Question: which of 12 crystals of two elements has a volume per atom of 10.0 Å³, within 0.9 Å³? The volume per atom is calculated with PBE in VASP 6.6.1, one candidate at a time. The following table gives the mean atomic mass, known beforehand, for every candidate.

| candidate | structure | mean atomic mass (u) |
|---|---|---|
| In2O3 | Ia-3 | 55.5 |
| ZrSi2 | P4/mmm | 49.1 |
| MnO | WC type | 35.5 |
| HfBr | P6/mmm | 129.2 |
| ZnC4 | I4/m | 22.7 |
| ZrH | P6/mmm | 46.1 |
| IrB3 | I4/mmm | 56.2 |
| TlCl | rock salt | 119.9 |
| Ta5F2 | Cmmm | 134.7 |
| SiSb | zinc blende | 74.9 |
| BaHf | WC type | 157.9 |
| GdSi3 | Cu3Au type | 60.4 |

Trend for crystals of two elements from earlier results: higher mean atomic mass, mostly larger volume per atom. The search follows this trend.

1. SiSb is taken first. Result: 29.5 Å³.
2. This is too high, so a crystal with a lower mean atomic mass is next: ZnC4, with a mean atomic mass of 22.7 u. It gives 9.9 Å³.

This meets the target within the tolerance, and the search among the crystals ends here.